At what biaxial strain in the (001) plane does CuAgS (Cmcm) reach a density of 5.779 g/cm³, to within 0.010 g/cm³? Calculations with PBE in VASP 6.6.1 can settle this. The choice is limited to -1.5, 0, +1.5 and +3 %, so any answer has to be one of those.

A first calculation at 0 % comes out at 5.874 g/cm³. At this point the result is too high. The physics helps here: stretching a crystal usually lowers its density. So +3 % is the sensible next step, and it returns 5.695 g/cm³.

A straight line through the last two runs reaches the target at about +1.6 %. The nearest available setting is +1.5 %, which gives 5.777 g/cm³. That meets the target within the tolerance, and the search ends here.